# Search among crystals that contain antimony for a given minimum direct gap

Goal: find which of 8 crystals that contain antimony has a minimum direct gap of 2.70 eV, within 0.10 eV. The minimum direct gap is calculated for one candidate at a time with PBE in GPAW 26.7.0. Structures were relaxed beforehand with r2SCAN.

Known mean atomic mass of each candidate:

```
candidate,structure,mean atomic mass (u)
AlGa2SbAs2,I-4m2,73
NaSbO3,R-3,39
NaSb3H2O9,P-1,36
BSbO4,P3_121,33
B3Sb2As,I-4m2,58
CsSbF6,R-3,46
Zr2Pb4Sb2O13,Imm2,70
Bi5Sb3Te12,Pm,147
```

For crystals that contain antimony, earlier calculations found a smaller minimum direct gap mostly where the mean atomic mass is higher. The next candidate is picked on that basis.

1. B3Sb2As is calculated first and gives 0.78 eV.
2. To raise the result, the next crystal has a lower mean atomic mass: NaSb3H2O9, at 36 u. Its calculation gives 1.99 eV.
3. Since the value is too low, BSbO4 is tried next for its lower mean atomic mass of 33 u. It gives 2.67 eV.

Close enough to 2.70 eV, so this crystal is the one looked for.